## Searching among crystals that contain indium for a chosen longitudinal speed of sound

This search asks which of 9 crystals that contain indium reaches a longitudinal speed of sound of 2.80 km/s, with a tolerance of 0.08 km/s. The calculations use PET-OMat-S in UPET 0.3.1 and treat the candidates one by one.

The following table lists the candidates together with their mean atomic mass, which is already known.

```
candidate,mean atomic mass (u)
InCuSe2 (C2/m),84.08
InAuSn3 (Cc),133.58
TiInAs2 (P3m1),78.13
Al2Ga5InSb2P6 (Fmm2),59.17
YInAg (I4mm),103.87
InB2AsP2 (P3m1),45.55
GaIn2BSb4 (R3m),99.65
InTe (rock salt),121.21
AlGa2In5As2N6 (Imm2),60.90
```

A helpful pattern comes from earlier results for crystals that contain indium: when the mean atomic mass is higher, the longitudinal speed of sound is mostly lower. We use this to decide where to look. Our first choice is TiInAs2. Its longitudinal speed of sound turns out to be 3.63 km/s. Since the result is too high, the next candidate should have a higher mean atomic mass. GaIn2BSb4, at 99.65 u, gives 3.63 km/s. To bring the value down toward the target, we pick a crystal with a higher mean atomic mass, namely InTe with 121.21 u. It yields 3.35 km/s. This is too high, so we next try a crystal with a higher mean atomic mass: InAuSn3, whose mean atomic mass is 133.58 u. It gives 2.76 km/s. Since this result falls within the tolerance, we have found the crystal that matches 2.80 km/s, after four runs.